This section identifies which of 11 crystals of space group C222 has a mean nearest-neighbour distance of 2.7468 Å, within 0.0300 Å. The mean nearest-neighbour distance is calculated for one candidate at a time with PET-OMat-S in UPET.

The candidates and their previously known mean atomic mass are as follows.

| candidate | mean atomic mass (u) |
|---|---|
| GaAlSb2 | 85.1 |
| Ge2BiSb3S8 | 69.7 |
| TiTaSi3Ge | 64.3 |
| Hf2CoPt3Si4 | 111.3 |
| Ti2VMoSi8 | 38.9 |
| Zr3TiSi4Ge4 | 60.4 |
| CoAuSn8 | 120.6 |
| ZrTiMo2O8 | 38.2 |
| Sc2GeSnSb2Te8 | 110.4 |
| Ba2YTaF12 | 48.3 |
| NiCu2Ir2Ru3 | 109.2 |

Earlier results for crystals of space group C222 show that those with a higher mean atomic mass mostly have a larger mean nearest-neighbour distance. This trend guides the choice of candidates.

1. For the first candidate, Ti2VMoSi8, the calculation gives 2.5038 Å.
2. As the result falls short of the target, the next candidate has a higher mean atomic mass. This is TiTaSi3Ge, at 64.3 u, which gives 2.5764 Å.
3. This is too low, so a crystal with a higher mean atomic mass is taken next: GaAlSb2, whose mean atomic mass is 85.1 u. It gives 2.8779 Å.
4. A straight line through the last two results places the target at a mean atomic mass of about 76.1 u. Of the remaining candidates, Ge2BiSb3S8 comes closest (69.7 u) and gives 2.7289 Å.

With its result inside the tolerance, this crystal is the one sought, and no further candidates are examined.